# Search among crystals that contain antimony for a target band gap

Task: find which of 10 crystals that contain antimony has a band gap of 1.03 eV, within 0.04 eV. The band gap is calculated for one candidate at a time with HSE06 in VASP 6.6.1. The crystal structures were relaxed with r2SCAN beforehand. Values of mean atomic mass, available for all candidates, are given in the following table.

| candidate | mean atomic mass (u) |
|---|---|
| Ga2SbP (P-4m2) | 73 |
| AlIn2SbAs2 (I-4m2) | 88 |
| LiCu2SbS4 (I-42m) | 48 |
| AlBSbAs (R3m) | 59 |
| Ga3SbAs2 (P3m1) | 80 |
| Na3Sb (P6_3/mmc) | 48 |
| BiSbTe2Se (Cm) | 133 |
| Al5SbAs3P (R3m) | 51 |
| InNiSb (half-Heusler) | 98 |
| Ga2In4Sb3As3 (P3m1) | 99 |

Guiding rule, from earlier results for crystals that contain antimony: the mean atomic mass and the band gap mostly move in opposite directions, so a higher mean atomic mass points to a smaller band gap. AlBSbAs is calculated first and gives 0.00 eV. Too low. Moving to a lower mean atomic mass, Na3Sb (48 u) is calculated and yields 1.03 eV. This crystal meets the target, and no further candidates need to be checked.